Using UPET 0.3.1 with PET-OMAD-S, several runs were made to find the biaxial strain in the (111) plane at which MgCu2 (cubic Laves) has a density of 6.095 g/cm³, allowing a difference of 0.009 g/cm³. No settings other than -2.25, -1.5, -0.75 and 0 % can be used in the calculations.

The value at 0 %, the first setting tried, is 6.032 g/cm³.

The current result is too low. From physics it is known that stretching a crystal usually lowers its density. Following this, the next run used -0.75 % and gave 6.091 g/cm³. This meets the target of 6.095 g/cm³ within the tolerance, and the search ends.